# Searching crystals that contain aluminium for a target Young's modulus

Calculations with UPET at the PET-OMat-S level are applied to 14 crystals that contain aluminium, one at a time, to find a crystal whose Young's modulus is 222.32 GPa within 7.00 GPa.

For each of the candidates, the formation energy has already been calculated in earlier work, and these values are collected in the table below.

```
candidate            formation energy (eV/atom)
AlGa2In2P5 (Imm2)                         -0.37
Al3Ga2In3As2P6 (P1)                       -0.39
TaAl12 (Im-3)                             -0.07
Al7Ag (Fm-3m)                              0.01
Ti4Al7Pt (Pmmm)                           -0.53
Al3CuAg (P2/m)                            -0.06
Ti3Al3RhRu5 (P4mm)                        -0.77
Al2InSb3 (P3m1)                           -0.12
TaAlCu2 (P4/mmm)                          -0.12
Al3Ga2InTe6 (Cm)                          -0.25
Al4NiCu2Pt (Pmm2)                         -0.50
MnZnAlCu (P4mm)                           -0.16
AlCoNi (Cm)                               -0.30
ZrTiAl6 (I4mm)                            -0.43
```

Earlier results for crystals that contain aluminium point to a common trend: where the formation energy is higher, the Young's modulus is mostly lower. This relation guided the choice of candidates.

Calculated first, Al7Ag has a Young's modulus of 58.66 GPa. The value lies below the target, which points to a candidate whose formation energy is lower. For Ti4Al7Pt, with -0.53 eV/atom, the result is 166.85 GPa. Because the last value is too low, Ti3Al3RhRu5 is chosen next for its lower formation energy of -0.77 eV/atom, yielding 257.85 GPa. Taken together, the results obtained so far and the rule that guided the search place the desired crystal at a formation energy between -0.77 eV/atom and -0.53 eV/atom, yet none of the untried candidates falls within that window. The closest value came from Ti3Al3RhRu5, at 257.85 GPa.